Finding a crystal with a given formation energy among crystals that contain beryllium

Let us find, among 14 crystals that contain beryllium, one whose formation energy is −1.223 eV/atom within 0.090 eV/atom. We calculate the candidates one by one with SevenNet-0 in SevenNet 0.13.0. Here is the mean nearest-neighbour distance of each candidate, taken from earlier calculations.

```json
[
  {"candidate": "ZnBeS2 (I-42d)", "mean nearest-neighbour distance (Å)": 2.1836},
  {"candidate": "Be3HgS4 (P3m1)", "mean nearest-neighbour distance (Å)": 2.1387},
  {"candidate": "Ta2Be (I4/mcm)", "mean nearest-neighbour distance (Å)": 2.5228},
  {"candidate": "BeFeNi2 (P4/mmm)", "mean nearest-neighbour distance (Å)": 2.3438},
  {"candidate": "BeSiN2 (I-42d)", "mean nearest-neighbour distance (Å)": 1.7597},
  {"candidate": "BeFeNiSi (F-43m)", "mean nearest-neighbour distance (Å)": 2.3278},
  {"candidate": "BeGa2P2S (P-6m2)", "mean nearest-neighbour distance (Å)": 2.2590},
  {"candidate": "BeO (wurtzite)", "mean nearest-neighbour distance (Å)": 1.6562},
  {"candidate": "ZnBeS2 (R-3m)", "mean nearest-neighbour distance (Å)": 2.3949},
  {"candidate": "ZnBe3SO3 (Pm)", "mean nearest-neighbour distance (Å)": 1.7235},
  {"candidate": "BeGaPt2 (Heusler)", "mean nearest-neighbour distance (Å)": 2.5953},
  {"candidate": "Li2Be2GeS (P4mm)", "mean nearest-neighbour distance (Å)": 2.3561},
  {"candidate": "BeAgPt2 (Heusler)", "mean nearest-neighbour distance (Å)": 2.6793},
  {"candidate": "ZnBe3O4 (Amm2)", "mean nearest-neighbour distance (Å)": 1.6682}
]
```

This trend holds for crystals that contain beryllium in earlier results: a larger mean nearest-neighbour distance mostly comes with a higher formation energy. It helps us decide which candidate to try. As a first try we take ZnBe3SO3. The calculated formation energy is −1.861 eV/atom. Being below the target, the result points to a larger mean nearest-neighbour distance. For Be3HgS4 (mean nearest-neighbour distance 2.1387 Å), the calculation gave −0.697 eV/atom. Since the result exceeds the target, the next candidate has a smaller mean nearest-neighbour distance. This is BeSiN2 (1.7597 Å), which gives −1.274 eV/atom. This crystal fits the target, and the search is done.